Which biaxial strain in the (001) plane gives YPbPS (P4/mmm) the wanted mean nearest-neighbour distance

At which biaxial strain in the (001) plane does the mean nearest-neighbour distance of YPbPS (P4/mmm) reach 2.8442 Å, within 0.0090 Å? We answer this with PBE calculations in Quantum ESPRESSO. Runs are restricted to -4.5, -3, -1.5 and 0 %, and no other settings can be requested.

A first run at 0 % yields 2.9045 Å. So far the result is too high. It is known that stretching a crystal usually moves its atoms apart, so -3 % is the next setting to try. It gives 2.8174 Å. A straight line through the last two runs reaches the target at about -2.1 %. The nearest available setting is -1.5 %, which gives 2.8610 Å. The closest result is 2.8610 Å for -1.5 %, which is still outside the tolerance. Its neighbour setting gives a result on the other side of 2.8442 Å, so the target lies between -3 % and -1.5 %. A straight line through both results crosses the target at about -2.1 %.